## Searching among crystals of space group P1 that contain phosphorus for a chosen density

Here we search 14 crystals of space group P1 that contain phosphorus for a density of 4.545 g/cm³, allowing 0.070 g/cm³. The calculations use PBEsol in the unnamed plane-wave code and treat one candidate at a time.

Below, the candidates are listed with their mean atomic mass, which we know beforehand.

```
candidate	mean atomic mass (u)
Al2Ga4As3P3	54.21
Ga6In6Sb9As2P	99.33
ZnCdSn2As2P2	78.38
B3P2C6N	15.04
Cd2SiGeAsP3	61.67
Al3Sb5As4P4	69.58
Si3GeP4SeO	37.58
Al2Ga3InAs4P2	61.63
AlGa3InBP6	45.64
In4B2As3P3	66.55
Al5Ga2InAs2P6	45.30
Al3Ga2In3As2P6	56.28
AlGaInP3	50.74
Mg4AlIn3P4O20	28.52
```

For crystals of space group P1 that contain phosphorus, earlier results suggest a simple trend: the mean atomic mass and the density tend to rise together, so a higher mean atomic mass mostly means a higher density. We let this trend guide the search.

1. For AlGa3InBP6, the first crystal we calculate, the density is 3.948 g/cm³.
2. Since the value is too low, the next candidate should have a higher mean atomic mass. We take Al2Ga3InAs4P2, with 61.63 u, which gives 4.515 g/cm³.

The result lies within the tolerance, which makes this the crystal sought. No further candidates need to be checked.